The aim of this search is to identify, among 9 crystals of space group R-3, one whose band gap equals 0.51 eV to within 0.10 eV. Each candidate was calculated individually with VASP at the rSCAN level. Structural relaxation had been carried out with HSE06 before the present calculations.

Known values of mean atomic mass for the candidates are collected in the table below.

| candidate | mean atomic mass (u) |
|---|---|
| CdPbO3 | 74 |
| Ba2BiSbO6 | 70 |
| InPF6 | 32 |
| InAsF6 | 38 |
| BaSnO3 | 61 |
| BaSbO3 | 61 |
| CdSnO3 | 56 |
| BaBiO3 | 79 |
| InSbF6 | 44 |

For crystals of space group R-3, earlier calculations indicate that the band gap is mostly smaller where the mean atomic mass is higher. This relation informed the order in which candidates were examined.

1. The first candidate is Ba2BiSbO6, for which the band gap comes out at 2.32 eV.
2. This is too high, so a crystal with a higher mean atomic mass was chosen next: BaBiO3, with a mean atomic mass of 79 u. It gives 0.54 eV.

This crystal is therefore the one sought, and the search ends here.